### A computational search of crystals of space group Pm for a specified band gap

This search targets a band gap of 1.564 eV, within 0.100 eV, among 12 crystals of space group Pm. Each candidate is calculated separately with PW91 in GPAW. These calculations start from structures relaxed with PBE.

Each candidate's mean atomic mass, known in advance, is given in the table.

```
candidate     mean atomic mass (u)
Mg3Zn5O8                        33
Cd4Te2SeS                      102
Sn2Te2SeS                      101
Hf5GeN8                         77
Mg3Hg5O8                        75
Si2GeN4                         26
TaNb2VO10                       41
Mg3Cd5O8                        48
HfSi4GeN8                       34
Si6Ge4SnPbC4                    52
ZnBeCd2Se4                      77
TiNiIr2Si4                      75
```

Guided by earlier results for crystals of space group Pm, in which the band gap is mostly smaller where the mean atomic mass is higher, the search proceeds accordingly.

The first candidate is Si6Ge4SnPbC4, with a band gap of 0.000 eV. The result falls short of the target. We turn to Si2GeN4, whose mean atomic mass is lower at 26 u, and obtain 3.515 eV. A linear estimate from the last two results places the target near a mean atomic mass of 40 u. The closest remaining candidate, TaNb2VO10 at 41 u, yields 1.574 eV. This crystal meets the target of 1.564 eV within the tolerance, so the search stops here.